Which of 9 crystals that contain cadmium has an effective electron mass of 0.41 mₑ, within 0.01 mₑ? Calculations with optB88-vdW in CP2K 2026.2 are run for one candidate at a time.

The table below lists the band gap for each candidate. These values come from earlier calculations.

| candidate | structure | band gap (eV) |
|---|---|---|
| Na2Cd3Se4 | P-43m | 0.80 |
| Zn3CdSeS3 | Cm | 1.30 |
| AlCd2AgSe4 | I-42m | 0.70 |
| CdSnO2 | P4/nmm | 1.05 |
| CdS | zinc blende | 0.88 |
| CsCdF3 | cubic perovskite | 3.33 |
| In2CdS4 | spinel | 0.86 |
| Cd3BrCl3F2 | Fmm2 | 2.32 |
| ZnCd3SeS3 | Cm | 0.82 |

Among crystals that contain cadmium, the band gap and the effective electron mass mostly rise together, according to earlier results. The search uses this relation. The calculation begins with AlCd2AgSe4 and yields 0.09 mₑ. The result is below the target. Moving to a larger band gap leads to Cd3BrCl3F2, whose band gap is 2.32 eV. The calculation gives 0.31 mₑ. A linear estimate based on the two most recent results suggests a band gap of about 3.06 eV. The nearest remaining crystal is CsCdF3, whose band gap is 3.33 eV. It gives 0.41 mₑ. With this result the sought crystal is found. The search is complete.